In this example, runs with PBE in VASP are made at different settings of share of In replaced by Al until the transverse speed of sound of InP (zinc blende) lies within 0.1 km/s of 3.3 km/s. Calculations are available only at the following settings: 0, 25, 50, 75 and 100 %.

The search starts at 0 %. The result there is 2.6 km/s. Since the first run sat at the end of the available range and fell short of the target, the remaining candidates all lie on one side. 50 % is taken next and yields 3.3 km/s. This agrees with the target of 3.3 km/s to within the tolerance, which ends the search after two runs.